### Search among crystals that contain iridium for a given mean nearest-neighbour distance

Task: among 11 crystals that contain iridium, find one with a mean nearest-neighbour distance of 2.499 Å (tolerance 0.030 Å). Method: MACE-MPA-0, in MACE 0.3.16, one candidate per run.

Candidates and their known mean atomic mass:

| candidate | structure | mean atomic mass (u) |
|---|---|---|
| PdIr3SiGe | Pmma | 131 |
| PdIr3Si4 | Pm | 99 |
| TaAlAgIr | F-43m | 127 |
| Ni3Pd2Ir3Si8 | Cm | 74 |
| LiIrF6 | R-3 | 39 |
| PdPtIr2Si2Ge2 | Pm | 111 |
| CoCuIr4O8 | F-43m | 73 |
| Fe3Ir3AsP2 | Pm | 98 |
| Fe3Ir6Si2Ge | P-3m1 | 121 |
| NiIrGe2 | Pmn2_1 | 99 |
| Al9NiAgIr | P4mm | 50 |

Earlier results for crystals that contain iridium show that those with a higher mean atomic mass mostly have a larger mean nearest-neighbour distance. This guides the choice among the candidates.

Starting with CoCuIr4O8, the mean nearest-neighbour distance comes out as 2.042 Å. Since the last result is too low, the next candidate has a higher mean atomic mass: PdIr3SiGe, at 131 u, giving 2.495 Å. The target is 2.499 Å, and this crystal meets it. Total: two runs.